Searching among films that contain potassium for a given ionisation energy

We search 11 films that contain potassium for an ionisation energy of 3.9 eV, within 0.2 eV, calculating one candidate at a time with HSE06@PBE in GPAW. All structures had been relaxed with PBE before the properties were calculated with a different method. For reference, the table lists the band gap of each candidate, taken from earlier calculations.

```
candidate            crystal structure                     film  band gap (eV)
K6Au6Ge3Te4Se8(010)                  –  10 Å, Te at the surface            2.0
KSbS2(001)                        C2/c                   14.8 Å            2.1
K3GaP2(110)                       C2/c                    7.3 Å            1.8
RbKS(111)                            –    9 Å, K at the surface            2.8
K2PtBr6(111)                     Fm-3m                   18.3 Å            2.3
CsKTe3(110)                     Cmc2_1                    6.9 Å            1.8
K2PdCl6(111)                     Fm-3m                   11.5 Å            2.5
K4ZnP2(11-20)                     R-3m                   14.1 Å            1.1
CsKSnCl6(110)                    F-43m                    7.4 Å            4.1
RbKY2F8(11-20)                       –   8 Å, Rb at the surface            8.4
KLi2PS4(100)                     I-42m                   16.3 Å            3.5
```

To decide which candidate to try, we rely on earlier results for films that contain potassium, in which those with a larger band gap mostly also have a higher ionisation energy.

For the first candidate, K6Au6Ge3Te4Se8(010), the calculation gives 5.6 eV.

The value is too high. A smaller band gap should help, so we take K4ZnP2(11-20), whose band gap is 1.1 eV, and obtain 3.2 eV.

That is too low, so the next candidate should have a larger band gap: K3GaP2(110), with 1.8 eV, which gives 4.0 eV.

This is the crystal we were looking for, so the search ends here after three runs.